**Search for a specified mean nearest-neighbour distance in crystals of space group P4mm**

This section identifies which of 9 crystals of space group P4mm reaches a mean nearest-neighbour distance of 2.3319 Å to within 0.0200 Å. Each candidate is calculated in turn with optB88-vdW in VASP 6.6.1.

The mean atomic mass of each candidate is already known and is listed below.

| candidate | mean atomic mass (u) |
|---|---|
| NaBiO2 | 66 |
| CuBiO2 | 76 |
| TaW2Mo | 161 |
| TiTaW2 | 149 |
| TaCuW2 | 153 |
| AuBiO2 | 109 |
| W4PI | 149 |
| Ta4PI | 147 |
| WMoSi3Ge | 73 |

Earlier results for crystals of space group P4mm show that those with a higher mean atomic mass mostly have a larger mean nearest-neighbour distance. This guides the choice of candidates.

1. We start with TaW2Mo, which gives 2.7659 Å.
2. Being above the target, the result calls for a lower mean atomic mass. The next candidate, AuBiO2 at 109 u, gives 2.3184 Å.

This crystal meets the target, and no further candidates are examined.